Screening crystals that contain manganese by maximum atomic spin moment: a guide for beginners

Here we search among 16 crystals that contain manganese for a crystal with a maximum atomic spin moment of 1.77 μB, give or take 0.10 μB. Each candidate is calculated separately with PW91 in GPAW. For each candidate we also know the volume per atom from previous calculations. These values are collected in the following table.

| candidate | volume per atom (Å³) |
|---|---|
| Mg2MnIn (Heusler) | 19.922 |
| MnPd (CsCl type) | 14.993 |
| Mn2SeS (P3m1) | 24.054 |
| MnInNi2 (Heusler) | 13.851 |
| NbMnRu2 (Heusler) | 14.842 |
| MnInCu2 (Heusler) | 14.921 |
| MnNi3 (Cu3Au type) | 11.319 |
| MnFeNi2 (P-6m2) | 11.015 |
| MnZn (CsCl type) | 13.317 |
| Mn2AlW (Heusler) | 12.830 |
| MnRh2Sn (Heusler) | 15.653 |
| NbMn2Al (Heusler) | 13.481 |
| MnNi2Ge (Heusler) | 12.246 |
| MnB2 (P6/mmm) | 7.602 |
| MnGa (P4/mmm) | 13.487 |
| MnZnBe4 (F-43m) | 9.549 |

A helpful pattern comes from earlier results for crystals that contain manganese: when the volume per atom is larger, the maximum atomic spin moment is mostly larger too. We use this to decide where to look.

A first calculation for MnZn gives 2.78 μB. This is too high, so we next try a crystal with a smaller volume per atom: MnZnBe4, whose volume per atom is 9.549 Å³. It gives 2.55 μB. To bring the value down toward the target, we pick a crystal with a smaller volume per atom, namely MnB2 with 7.602 Å³. It yields 1.80 μB. This crystal therefore meets the target of 1.77 μB within the tolerance, and the search stops after three runs.